We searched 10 crystals that contain boron for a shear modulus of 139.43 GPa within 8.00 GPa, calculating one candidate at a time with PET-OMAD-S in UPET.

From earlier calculations, the candidates have the following formation energies:

| candidate | structure | formation energy (eV/atom) |
|---|---|---|
| Hf2TiB6 | R-3m | -1.055 |
| B6Sb | R-3m | 0.009 |
| Al2B3P4N | Cm | -0.194 |
| Mg3TiB8 | P6/mmm | -0.338 |
| GaAg2BSe4 | I-4 | -0.238 |
| NbMoB4 | Immm | -0.555 |
| TiNbB4 | P6/mmm | -0.973 |
| In2B2SbAs2P | C2 | 0.056 |
| TiB | Pnma | -0.888 |
| B3P2N | P3m1 | -0.310 |

Earlier results for crystals that contain boron show that those with a higher formation energy mostly have a lower shear modulus, which guides the choice.

1. Starting with TiB, the shear modulus comes out as 163.26 GPa.
2. Above the target, hence NbMoB4 next, whose formation energy of -0.555 eV/atom is higher. Result: 178.09 GPa.
3. Contrary to the rule of thumb, NbMoB4 moved the result away from the target. The formation energy alone does not decide, and the search continues. Since the value is too high, we pick Mg3TiB8 with its higher formation energy (-0.338 eV/atom) and obtain 150.44 GPa.
4. By a straight line through the last two results, the target lies at a formation energy of about -0.252 eV/atom. The closest remaining crystal, GaAg2BSe4 (-0.238 eV/atom), gives 17.22 GPa.
5. A straight line through the last two results puts the target at a formation energy of about -0.330 eV/atom. Closest among those left is B3P2N (-0.310 eV/atom), which gives 144.42 GPa.

The result is within tolerance, so this is the crystal sought, and the search ends after five runs.